**Which of the crystals of four elements has the longitudinal speed of sound I am after**

I am searching 13 crystals of four elements for a longitudinal speed of sound of 3.76 km/s, within 0.10 km/s, calculating one candidate at a time with PBEsol in GPAW 26.7.0.

Candidates with their mean atomic mass, known in advance:

```
candidate    structure  mean atomic mass (u)
GaInAg2Te4         I-4                   114
Mg2HfSnO6           R3                    44
MgZnHgTe3         P3m1                   112
AlGaBAs3          P3m1                    55
BaHgAsF         P4/nmm                   108
Zn4TeSeS2         P3m1                    67
SrCaW2O8           I-4                    52
Zn2InCuS4        I-42m                    55
Cs2TeBr3Cl3        R3m                    82
Ba2TaAlO6       P4/mmm                    58
Zn2AlAgS4        I-42m                    49
Zn2Si2AsP3          C2                    44
Cd4TeSeS2         Pmm2                    90
```

Among crystals of four elements, a higher mean atomic mass has mostly gone with a lower longitudinal speed of sound in earlier results, so I let that guide the choice. For Mg2HfSnO6, the first candidate, the result is 6.71 km/s. That is too high, so next is a crystal with a higher mean atomic mass: Cd4TeSeS2, at 90 u. It gives 3.72 km/s. This is within tolerance, so the search ends here after two runs.